We are looking among 8 crystals of three elements for one with a band gap of 1.245 eV, to within 0.200 eV. Each candidate is calculated separately with HSE06@PBE in GPAW. The crystal structures were relaxed beforehand with r2SCAN, not with the method used for these values. For every candidate we already know the mean atomic mass. It is listed below.

<table>
<tr><th>candidate</th><th>mean atomic mass (u)</th></tr>
<tr><td>NaAuTe4 (P2/c)</td><td>121.73</td></tr>
<tr><td>Ga5InP6 (Cm)</td><td>54.11</td></tr>
<tr><td>Na2CO3 (P6_3/mmc)</td><td>17.66</td></tr>
<tr><td>Zn6Te5Se (P31m)</td><td>92.44</td></tr>
<tr><td>HfSnO4 (I4_1/a)</td><td>60.20</td></tr>
<tr><td>ZrGeO4 (I-4m2)</td><td>37.98</td></tr>
<tr><td>Si2PbC3 (P6_3mc)</td><td>49.90</td></tr>
<tr><td>RbKTe3 (Cmc2_1)</td><td>101.47</td></tr>
</table>

Earlier results for crystals of three elements show that those with a higher mean atomic mass mostly have a smaller band gap. We use this to guide the choice among the candidates.

First up is Ga5InP6, with a result of 2.148 eV.

Above target, so we go to HfSnO4, whose mean atomic mass is higher at 60.20 u. Result: 4.847 eV.

The result for HfSnO4 moved away from the target, against the rule of thumb, so the mean atomic mass is not all that counts. We carry on with the search. To bring the value down we choose a higher mean atomic mass: NaAuTe4 has 121.73 u and gives 0.936 eV.

Too low. The next candidate is RbKTe3, with a lower mean atomic mass of 101.47 u, and it gives 1.081 eV.

This is within the tolerance, so the search ends with this crystal after four runs.